### Adjusting biaxial strain in the (10-10) plane to set the strain normal to the plane of MoSiC2 (R3m)

Calculations with PBE in VASP 6.6.1 were used to find the biaxial strain in the (10-10) plane at which the strain normal to the plane of MoSiC2 (R3m) came to 0.8 %, to within 0.2 %. Runs were available for -2.4, -1.2, +1.2 and +2.4 %, and only for these.

A first run was made at +1.2 %. It gave -0.8 %. It is known that a crystal that is stretched in a plane usually gets thinner across it. With the value too low, -1.2 % was chosen next and gave 0.9 %. The search ended here, since the result was within the tolerance. Interpolation between the runs put exactly 0.8 % at about -1.06 %.